Among 14 films that contain nickel, one with a work function of 4.18 eV, within 0.03 eV, was sought. Each candidate was calculated in turn with PBE in GPAW 26.7.0.

For each candidate, the mean nearest-neighbour distance from earlier calculations is given here.

```
candidate        crystal structure    film  mean nearest-neighbour distance (Å)
Ni2AsI(11-20)                P-6m2   3.7 Å                                2.394
NiGe(010)                     Pnma   7.0 Å                                2.348
Fe2Ni(10-10)                 P-3m1  14.0 Å                                2.420
Co2NiSi6(11-20)              P-3m1   5.7 Å                                2.309
NiB(001)                      Cmcm   6.0 Å                                1.930
FeNi(110)                   P4/nmm   7.0 Å                                2.462
Al2Ni(001)                    Immm   8.0 Å                                2.570
NiPdBi2(10-10)               P-3m1  11.0 Å                                2.703
CoNiTe4(10-10)               P-3m1  10.0 Å                                2.508
NiPtSiGe(010)               Pmc2_1  18.0 Å                                2.365
Fe3Ni2(0001)                  R-3m   4.1 Å                                2.351
NiPd2IrGe2(001)              P-4m2  19.3 Å                                2.483
NiSi(110)                     Pmmn   8.9 Å                                2.324
NiRuSiGe(100)                 P2_1   9.4 Å                                2.412
```

The choice of the next candidate was guided by earlier results for films that contain nickel: in these, a larger mean nearest-neighbour distance was mostly found together with a smaller work function.

Ni2AsI(11-20) was taken as the first candidate. Its work function was 4.61 eV.

The value exceeded the target, so the search moved to a larger mean nearest-neighbour distance, taking NiPdBi2(10-10) (2.703 Å). It gave 4.19 eV.

This crystal met the target of 4.18 eV and was therefore the one sought.